Task: among 10 crystals of two elements, find one with an electronic permittivity of 4.34 (tolerance 0.20). Method: PW91, in VASP, one candidate per run. The band gap of each candidate is known from earlier calculations:

```
candidate             band gap (eV)
BN (wurtzite)                 5.249
Na2Te (antifluorite)          2.050
SiC (zinc blende)             1.407
CaCl2 (fluorite)              4.879
GaP (zinc blende)             1.566
GaN (zinc blende)             1.560
AlN (zinc blende)             3.341
CaCl2 (Pnnm)                  5.372
AlN (wurtzite)                4.097
GaN (wurtzite)                1.727
```

Among crystals of two elements, a larger band gap has mostly gone with a lower electronic permittivity in earlier results. The choice of candidate follows this trend.

Run 1, GaP: 10.65. Too high. Next candidate, larger in band gap: CaCl2 (Pnnm) (5.372 eV), with 2.75. Estimate (straight line, last two results): band gap of 4.606 eV. Remaining candidate closest to it: CaCl2 (fluorite), 4.879 eV. Result: 3.09. A straight line through the last two results puts the target at a band gap of about 3.066 eV. Nearest among those left: AlN (zinc blende) (3.341 eV), which gives 4.58. Since the last result is too high, the next candidate has a larger band gap: AlN (wurtzite), at 4.097 eV, giving 4.51. This meets the target of 4.34, so the search ends with this crystal.